The aim is to find the biaxial strain in the (010) plane at which the band gap of Rb2K3Cl5 (C2/m) equals 4.77 eV to within 0.01 eV. I use PBEsol calculations carried out with VASP. For this question I was limited to -1.2, 0, +1.2 and +2.4 %.

At 0 %, the first calculation yields 4.92 eV. The value so far exceeds the target. To find the right direction, I make a second run at −1.2 % and find 4.95 eV.

The previous step led away from the target. A run on the other side, at +2.4 %, yields 4.76 eV. The run at +2.4 % gives 4.76 eV and thus meets the target. In total, I needed three runs.